Which of 11 crystals of two elements has a phonon-limited resistivity at 300 K of 14.0 μΩ cm, within a tolerance of 0.5 μΩ cm? To answer this, the phonon-limited resistivity at 300 K of individual candidates is calculated in turn with r2SCAN in the unnamed code.

Earlier calculations provide the Drude plasma energy for every candidate. These values are collected below.

```
candidate,structure,Drude plasma energy (eV)
W2Mo,I4/mmm,7.7
V2In,I4/mmm,4.2
Al3Ag,Pmmm,9.5
Al5Cu,Pmmm,10.0
VS,WC type,4.6
YPt3,Cu3Au type,5.0
In2Rh,antifluorite,7.3
Al3Cu,I4/mmm,10.6
V3Mo2,R-3m,5.5
NbB2,P6/mmm,8.6
Al3Ru2,I4/mmm,4.4
```

As earlier results for crystals of two elements show, those with a higher Drude plasma energy mostly have a lower phonon-limited resistivity at 300 K, and this relationship informs the order in which candidates are examined.

Starting with V2In, the calculated phonon-limited resistivity at 300 K is 16.4 μΩ cm.

This value is too high, so a crystal with a higher Drude plasma energy is considered next: YPt3, whose Drude plasma energy is 5.0 eV. It gives 13.9 μΩ cm.

With this result, the crystal sought has been found, the target of 14.0 μΩ cm having been met after two runs.